The objective was an in-plane stress of −1.965 GPa (tolerance 0.400 GPa) for ZrTiSe4 (P2/m), adjusted through the biaxial strain in the (100) plane. Runs were done in CP2K 2026.2 with LDA. No runs could be made outside the settings -3, -1.5, +1.5 and +3 %.

The starting point was −3 %. The result was −4.578 GPa.

The last result was too low. The next setting, −1.5 %, was chosen on the side indicated by the fact that more stretching needs more tensile stress. It gave −2.209 GPa.

That value lay within the tolerance, and the search was closed.